For HfTi2SiO8 (Pmmm), the pressure is varied until the lattice parameter c comes to 6.48 Å within 0.01 Å, with each run calculated by r2SCAN in VASP. At present, the calculations can be carried out at 0, 2.5, 5 and 7.5 GPa only.

Starting at 0 GPa, the calculation gives 6.51 Å.

At present the value is too high. Physics tells us that pressure usually shortens the lattice parameters, so 2.5 GPa comes next. Its result is 6.48 Å. This lies within the tolerance, so the search ends here.